# Elastic constant C13 across a set of crystals of space group P4/nmm

Among 10 crystals of space group P4/nmm, a crystal with an elastic constant C13 within 2.0 GPa of 210.1 GPa is sought. Each candidate is calculated in turn with PBEsol, using VASP.

The following table gives each candidate with its mean nearest-neighbour distance, taken from earlier calculations.

```
candidate  mean nearest-neighbour distance (Å)
KCdAs                                     2.99
ZrSiTe                                    2.77
KLiSe                                     2.85
MgCuP                                     2.47
LaAuSb2                                   3.01
ScCuAs2                                   2.60
TaWN                                      2.18
CsCdP                                     2.97
KCdP                                      2.91
RbCdP                                     2.95
```

The choice is guided by earlier results for crystals of space group P4/nmm, in which a larger mean nearest-neighbour distance mostly coincides with a lower elastic constant C13. The search begins with KLiSe. Its elastic constant C13 is 17.6 GPa. Being below the target, this calls for a smaller mean nearest-neighbour distance. TaWN, at 2.18 Å, gives 209.9 GPa. The crystal matches the target value 210.1 GPa within the tolerance, which ends the search.